**Search among crystals of two elements for a wanted elastic constant C44**

Among 11 crystals of two elements, one with an elastic constant C44 of 12.5 GPa to within 3.0 GPa was sought. Candidates were calculated one at a time with LDA in CP2K. Each candidate's volume per atom has been obtained in earlier calculations. The values are summarised in the following table.

| candidate | structure | volume per atom (Å³) |
|---|---|---|
| GaS | P6_3/mmc | 20.652 |
| InSe | rock salt | 23.922 |
| GaN | wurtzite | 11.222 |
| CuO | wurtzite | 10.769 |
| CdAg | CsCl type | 17.710 |
| CdSe2 | Pa-3 | 23.564 |
| LaZn | CsCl type | 24.775 |
| NiSi2 | fluorite | 12.664 |
| SbI3 | P-31m | 39.116 |
| SnC | zinc blende | 15.236 |
| MoS2 | P6_3/mmc | 16.930 |

Among crystals of two elements, a larger volume per atom has mostly gone with a lower elastic constant C44 in earlier results, and the choice of candidates follows this trend. To begin, MoS2 is taken, giving an elastic constant C44 of 22.6 GPa. Too high. A crystal with a larger volume per atom is chosen, CdAg (17.710 Å³), and gives 62.9 GPa. The result for CdAg moved away from the target, contrary to the rule of thumb, so the volume per atom is evidently not all that counts. As the value is above the target, InSe is chosen next for its larger volume per atom of 23.922 Å³, and it gives 15.4 GPa. Because this result lies within the tolerance, this crystal is the one sought, identified after three runs.